Among 11 crystals that contain sodium, the workflow searches for one with a maximum zone-centre phonon frequency without LO shift of 195.5 cm⁻¹ within 30.0 cm⁻¹. The maximum zone-centre phonon frequency without LO shift is obtained from PET-MAD-S 1.6 calculations in UPET, one candidate at a time. The following table gives the mean atomic mass of every candidate, which is known in advance.

```
candidate            mean atomic mass (u)
Na3ScCl4F2 (I4/mmm)                 29.37
Na2NCl (P-6m2)                      23.86
NaSb (P4/mmm)                       72.38
NaGaS2 (I-42d)                      39.21
Na6PN (P-6m2)                       22.87
K2Na2PBr (P4mm)                     39.18
NaAgBr2 (P4/mmm)                    72.67
NaAlMo2O8 (P2)                      30.82
NaPTeSe (R3m)                       65.13
Na3Li3Sb2 (P3m1)                    41.66
Ba2NaTlI6 (P4/mmm)                 126.34
```

In earlier results for crystals that contain sodium, the maximum zone-centre phonon frequency without LO shift mostly falls as the mean atomic mass rises, so that a higher mean atomic mass goes with a lower maximum zone-centre phonon frequency without LO shift. The candidates are chosen accordingly.

The first crystal to be calculated is Na2NCl, and the result is 1432.2 cm⁻¹.

To bring the value down, the next candidate should have a higher mean atomic mass. The choice is Ba2NaTlI6, at 126.34 u, which gives 135.8 cm⁻¹.

The last result falls short of the target, so NaAgBr2 is calculated next, with a lower mean atomic mass of 72.67 u. It gives 175.9 cm⁻¹.

The search is complete after three runs, because this crystal matches the target within the tolerance.